Candidates: 12 crystals that contain aluminium. Target band gap: 0.44 eV, within 0.10 eV. Method: HSEsol in the unnamed plane-wave code, one candidate at a time. The geometries are PBEsol-relaxed.

For every candidate, the mean atomic mass is already known:

```
candidate	structure	mean atomic mass (u)
Al2GaIn2P5	R3m	50.8
GaAlP2	Pmc2_1	39.7
AlGa2BN4	Cm	29.2
Sc2AlN3	P4/mmm	26.5
Al6Sb3AsP2	P31m	55.3
Al2In3Sb5	Imm2	100.7
LuAlBi2O6	P4/mmm	71.6
ScAl2SbO6	R3	31.7
Al2Ga3Sb5	R3m	87.2
LaY2AlO6	P3m1	44.0
InAlN2	P3m1	42.5
Ba2NbAlO6	P4/mmm	49.1
```

Earlier results for crystals that contain aluminium show a trend. Those with a higher mean atomic mass mostly have a smaller band gap. This guides the choice.

1. The search starts with GaAlP2. The result is 2.06 eV.
2. The result is too high. Next is LuAlBi2O6, with a higher mean atomic mass (71.6 u). It gives 0.47 eV.

The result matches 0.44 eV. This crystal is the answer.